Which biaxial strain in the (001) plane puts the density of AlIn4N5 (C2/m) at 8.01 g/cm³, allowing 0.02 g/cm³ either way? Runs with MACE-MPA-0+D3(BJ) in MACE provide the answer. The calculations could be run only at -2, -1, 0, +1 and +2 %.

At 0 %, the first calculation yields 7.82 g/cm³.

The value stands too low at this point. Because stretching a crystal usually lowers its density, the right move is clear. The search goes to -1 %. There it finds 7.91 g/cm³.

A straight line through the last two runs reaches the target at about -2.1 %. The nearest available setting is -2 %, which gives 8.00 g/cm³.

The value falls within the tolerance. With three runs, the search is complete.